Among 14 crystals that contain germanium, the aim was to find one with a minimum direct gap of 2.6 eV, within 0.1 eV. Each candidate was calculated separately with TPSS in VASP. Before these calculations, all structures had been relaxed with PBEsol.

Before the search began, the mean atomic mass of each candidate was known. It is given below.

```
candidate   structure  mean atomic mass (u)
Si2GeSnO8        Cmm2                 31.29
Ti2GePbO6      P4/mmm                 47.16
Si4Ge            R-3m                 36.99
ZrHfGeSnO8        I-4                 49.09
GeO2           P3_121                 34.88
Sc2GeTe3Se       Imm2                 89.19
GeSnO4           Cmmm                 42.56
GeSO3          P2_1/m                 30.54
Ti3GeO8            C2                 28.69
SiGe3          P6_3mc                 61.49
Si4Ge5Sn        I-4m2                 59.42
Si3Ge5           Pmm2                 55.93
Ge3SnO8           R-3                 38.72
Y2HfGeO7           Cm                 49.18
```

The choice was guided by earlier results for crystals that contain germanium, in which a higher mean atomic mass was mostly found together with a smaller minimum direct gap. I started with Si4Ge, which gave 1.4 eV. The value was too low. The next candidate therefore had a lower mean atomic mass: Ti3GeO8, with 28.69 u, which gave 3.7 eV. From a straight line through the last two results, the target corresponded to a mean atomic mass of about 32.66 u. Among the candidates left, Si2GeSnO8 was nearest at 31.29 u. Its result was 2.6 eV. This crystal was therefore the one sought, found after three runs.